## Which of the crystals with the hcp structure has the wanted elastic constant C44

Below, 8 crystals with the hcp structure are examined one at a time until one has an elastic constant C44 within 5.0 GPa of 30.4 GPa. Each elastic constant C44 is calculated with EAM in LAMMPS 22 Jul 2025.

The table below lists the mean nearest-neighbour distance of each candidate, taken from earlier calculations.

| candidate | mean nearest-neighbour distance (Å) |
|---|---|
| Ru | 2.6522 |
| Cu | 2.5509 |
| Au | 2.8760 |
| Ag | 2.8758 |
| Ni | 2.4688 |
| Pt | 2.7690 |
| Re | 2.7395 |
| Zr | 3.1879 |

Among crystals with the hcp structure, a larger mean nearest-neighbour distance has mostly gone with a lower elastic constant C44 in earlier results. We use this to pick the next candidate.

The first candidate is Ru, whose elastic constant C44 comes out at 199.8 GPa. The value is too high, which points to a larger mean nearest-neighbour distance. The next choice, Zr at 3.1879 Å, yields 30.6 GPa. This crystal meets the target of 30.4 GPa, and the search stops after two runs.